Which of 9 crystals that contain oxygen gives a Young's modulus of 34 GPa? We accept results within 4 GPa. Calculations use MACE-MPA-0 in MACE, one candidate at a time. The table below shows the formation energy for each candidate. These values come from earlier calculations.

\begin{tabular}{lrr}
\hline
candidate & structure & formation energy (eV/atom) \\
\hline
Sn3CO8 & C2 & -1.517 \\
Mg2ZrSnO6 & P4/mmm & -2.097 \\
LiLaTi2O6 & P4/mmm & -3.159 \\
K2MgO2 & Immm & -1.649 \\
K2HfRuO6 & Fm-3m & -2.095 \\
YAl3O6 & Pm & -3.152 \\
TaBi2SbO8 & Immm & -1.865 \\
Mg2ZnCdO4 & P4mm & -1.992 \\
Al2SnO5 & Cmcm & -2.601 \\
\hline
\end{tabular}

For crystals that contain oxygen, earlier results link formation energy and Young's modulus. As the formation energy rises, the Young's modulus usually falls. The choice follows that link. First up is Al2SnO5, with a Young's modulus of 206 GPa. Above target. The next choice is K2MgO2, with a higher formation energy of -1.649 eV/atom. Its result is 32 GPa. This crystal meets the target of 34 GPa within the tolerance. We stop here, after two runs.